Selection from crystals that contain tin for a given longitudinal speed of sound

Search among 16 crystals that contain tin for a longitudinal speed of sound of 4.27 km/s within 0.20 km/s, calculating one candidate at a time with SevenNet-0 in SevenNet. The mean nearest-neighbour distance of each candidate is known from earlier calculations.

| candidate | mean nearest-neighbour distance (Å) |
|---|---|
| Ca2NbSnO6 (P4/mmm) | 2.2005 |
| Si2Ge2Sn (Cm) | 2.4477 |
| BaSnO3 (cubic perovskite) | 2.2672 |
| Mg5SnO6 (Cm) | 2.0133 |
| AuPdSn8 (C222) | 2.8384 |
| HfSi2SnO8 (I-4m2) | 1.7251 |
| Ni3Ag2PdSn2 (Pm) | 2.6765 |
| Ba4Sn3PbO12 (Im-3m) | 2.2715 |
| GeSn3F8 (C2) | 2.0730 |
| Mg6CdSn (P4/mmm) | 3.1367 |
| Sn4TeSeS2 (P2/m) | 2.9565 |
| PdRuSn8 (I-4c2) | 2.7935 |
| Si5GeSn2 (P-42m) | 2.4423 |
| SiGe2SnO8 (Pmmm) | 1.8814 |
| Ni2AuSn3 (P6_3/mmc) | 2.5980 |
| MoSnPbO6 (P312) | 2.0421 |

Earlier results for crystals that contain tin show that those with a larger mean nearest-neighbour distance mostly have a lower longitudinal speed of sound. This guides the choice. The first candidate, Ca2NbSnO6, gives 6.88 km/s. This is too high, so a crystal with a larger mean nearest-neighbour distance is taken next: PdRuSn8, whose mean nearest-neighbour distance is 2.7935 Å. It gives 2.98 km/s. By a straight line through the last two points, the target lies near 2.5974 Å in mean nearest-neighbour distance. Ni2AuSn3 (2.5980 Å) is nearest and gives 3.62 km/s. The last two results, joined by a straight line, reach the target at a mean nearest-neighbour distance of approximately 2.3994 Å. The next candidate is therefore Si5GeSn2 (2.4423 Å), giving 5.07 km/s. Linear estimate from the last two results: mean nearest-neighbour distance about 2.5282 Å. Closest remaining is Si2Ge2Sn, at 2.4477 Å, giving 4.38 km/s. This crystal meets the target of 4.27 km/s within tolerance. Search ends.